# Density of MgZn3Se2S2 (P3m1) as a function of pressure

PBEsol calculations in GPAW 26.7.0 locate the pressure that gives MgZn3Se2S2 (P3m1) a density of 4.476 g/cm³, within 0.020 g/cm³. We can run calculations only at 0, 2, 4 and 8 GPa.

The search begins at 0 GPa, which gives 4.248 g/cm³.

The current result is too low, and pressure raises the density. The search therefore tries 4 GPa next and obtains 4.484 g/cm³. This is close enough to 4.476 g/cm³ to meet the tolerance, so no further runs follow.